Sought is the biaxial strain in the (11-20) plane at which InAs (wurtzite) has a mean nearest-neighbour distance of 2.6197 Å (within 0.0010 Å). Calculations with LDA in CP2K are used for this. The runs are restricted to -1, -0.5, 0, +0.5 and +1 %.

A starting run at 0 % yields 2.6160 Å. Because stretching a crystal usually moves its atoms apart, a value that is too low indicates on which side the next setting should lie. The setting +0.5 % was taken and yielded 2.6192 Å. This result is accepted, as it falls within the tolerance of the target. The search required two runs.